Finding the pressure at which YCuSO (Pmm2) reaches a given density

We searched for the pressure that brings the density of YCuSO (Pmm2) to 5.466 g/cm³ within 0.040 g/cm³, using PBEsol in GPAW. No setting other than 0, 5, 10, 15 and 20 GPa can be run.

At 0 GPa, the starting value is 5.012 g/cm³.

With the value too low and given that pressure raises the density, the search continues at 5 GPa: 5.256 g/cm³.

From a straight line through the last two runs, the estimate is 9.3 GPa. The run at 10 GPa, nearest to it, gives 5.470 g/cm³.

That matches 5.466 g/cm³ within tolerance, so the search stops here, after three runs.